The search ran over 16 crystals that contain molybdenum, looking for a formation energy of -0.850 eV/atom within 0.030 eV/atom. Candidates were calculated one after another with optB88-vdW in VASP 6.6.1. Earlier calculations had already given us the mean nearest-neighbour distance of all the candidates. They are listed here.

```
candidate,mean nearest-neighbour distance (Å)
TaMo (CsCl type),2.7959
W3Mo5 (Im-3m),2.7419
AlRu2Mo (Heusler),2.6486
TiMo (CsCl type),2.7316
Al2W5Mo (P-4m2),2.5676
WMo (CsCl type),2.7488
AlWMo (I4mm),2.6986
NiMo (Pmma),2.6017
ZrMo3N4 (P-6m2),2.1674
VMoN2 (P-6m2),2.1143
Ti3Mo5 (Im-3m),2.7300
V3Mo5 (Im-3m),2.6772
NbMoN2 (P-6m2),2.2056
CoMo (Pmma),2.5908
TiMoC (P3m1),2.1219
MoGe (P2_13),2.5145
```

Earlier work on crystals that contain molybdenum had shown that a larger mean nearest-neighbour distance mostly meant a higher formation energy, so we chose accordingly.

We started with TaMo, which gave -0.190 eV/atom. The value was too high. Next came NbMoN2, a crystal with a smaller mean nearest-neighbour distance (2.2056 Å), and it gave -0.867 eV/atom. This was the crystal we wanted, so we stopped there.